We look for the biaxial strain in the (10-10) plane that gives YSc2Al2N5 (R3m) a density of 4.657 g/cm³, within 0.010 g/cm³. Each run is a MACE-MPA-0+D3(BJ) calculation in MACE. Runs were possible at a fixed set of settings only. These were -0.75, 0, +0.75 and +1.5 %.

The first run is at -0.75 %. It gives 4.774 g/cm³. The search tries 0 % next and gets 4.726 g/cm³. The reason for this choice is simple. The value was too high, and stretching a crystal usually lowers its density. Draw a straight line through the last two points. It reaches the target near +1.08 %. At +0.75 %, the nearest option, the result is 4.677 g/cm³. That step went the right way but not far enough. So we go on to +1.5 %. It gives 4.629 g/cm³. No setting hits the target. +0.75 % and +1.5 % sit next to each other, and their results bracket 4.657 g/cm³. Both miss by more than the tolerance allows. +0.75 % comes closest, at 4.677 g/cm³. Drawing a straight line between them puts the target near +1.06 %.